We're looking among 10 point defects in crystals that contain germanium for one with a maximum gap near the Fermi level of 3.9 eV, give or take 0.1 eV. Each candidate is calculated with PBEsol in the unnamed plane-wave code, one after the other. From earlier calculations, we already know the distance to the site's neighbours of each candidate:

```
candidate   crystal structure                      defect  mean distance to neighbours (Å)
In2Ge2O7                Fd-3m  Ga-doped, cell of 44 atoms                            1.965
ZnGeO3                    R3c  Cd-doped, cell of 40 atoms                            2.105
ZrHfGe2O8                 I-4  Ga-doped, cell of 24 atoms                            1.858
GeO2                   P3_121  Zn-doped, cell of 27 atoms                            1.866
SiGe3Sn2N8                 Cm  Sb-doped, cell of 28 atoms                            2.098
Mg2HfGeO6                  R3  Ga-doped, cell of 40 atoms                            2.018
MgCu2GeTe4              I-42m  Cd-doped, cell of 32 atoms                            2.786
MgGeN2                 Pna2_1  In-doped, cell of 32 atoms                            2.106
CaTiGeO5                 C2/c   V-doped, cell of 32 atoms                            1.935
Si2Ge                      Cm                    6.25% Ga                            2.387
```

Among point defects in crystals that contain germanium, a larger distance to the site's neighbours has mostly gone with a smaller maximum gap near the Fermi level in earlier results, so we can use the distance to the site's neighbours as a guide.

1. So we try Zn-doped GeO2 first, and the maximum gap near the Fermi level is 2.8 eV.
2. The value is below the target, so we move to Ga-doped ZrHfGe2O8, with its smaller distance to the site's neighbours of 1.858 Å. It gives 4.0 eV.

That meets the target of 3.9 eV within the tolerance, so this crystal is the answer. The search took two runs.